## Finding the strain along [001] under uniaxial stress that gives MgSiN2 (I-42d) its wanted volume per atom

This search asks at which strain along [001] under uniaxial stress MgSiN2 (I-42d) reaches a volume per atom of 10.565 Å³, within 0.004 Å³. The unnamed code with PBEsol supplies the values. The available runs use -1.6, -0.8, 0, +0.8 and +1.6 %, and nothing lies in between.

Starting at 0 %, we find 10.608 Å³. At this point the value is too high. The next run uses −0.8 %, because stretching a crystal usually gives it more volume, and it gives 10.588 Å³. A linear estimate from the last two runs puts the target near −1.72 %. We run the nearest available setting, −1.6 %, and obtain 10.568 Å³. This meets the target of 10.565 Å³ within the tolerance, after three runs in total.